Among 14 crystals of space group I4/mmm, I looked for one with a maximum zone-centre phonon frequency without LO shift of 174.0 cm⁻¹, within 10.0 cm⁻¹, calculating one at a time with PBE in CP2K 2026.2. For each candidate, the volume per atom is known from previous calculations:

<table>
<tr><th>candidate</th><th>volume per atom (Å³)</th></tr>
<tr><td>Al2Os</td><td>14.0</td></tr>
<tr><td>YNi2Ge2</td><td>16.5</td></tr>
<tr><td>TaAl3</td><td>15.9</td></tr>
<tr><td>LaCu2Si2</td><td>17.4</td></tr>
<tr><td>CoNi2Sn6</td><td>21.1</td></tr>
<tr><td>GaPb4</td><td>29.7</td></tr>
<tr><td>HfSi2</td><td>16.1</td></tr>
<tr><td>LuNi2Ge2</td><td>16.0</td></tr>
<tr><td>SrGa2Pd2</td><td>20.9</td></tr>
<tr><td>ZrAl3</td><td>17.4</td></tr>
<tr><td>CoPt2Si6</td><td>15.1</td></tr>
<tr><td>YSc2InN4</td><td>12.9</td></tr>
<tr><td>Al2Fe</td><td>12.8</td></tr>
<tr><td>NbAl2</td><td>16.5</td></tr>
</table>

Among crystals of space group I4/mmm, a larger volume per atom has mostly gone with a lower maximum zone-centre phonon frequency without LO shift in earlier results. That steered which candidate I picked next.

Starting with HfSi2, I got a maximum zone-centre phonon frequency without LO shift of 280.0 cm⁻¹. To bring the value down, I chose SrGa2Pd2, with a larger volume per atom of 20.9 Å³, and it gave 211.3 cm⁻¹. Since the result was too high, I moved to a crystal with a larger volume per atom, CoNi2Sn6 (21.1 Å³), and got 176.1 cm⁻¹. This one fits, and the search ended after three runs.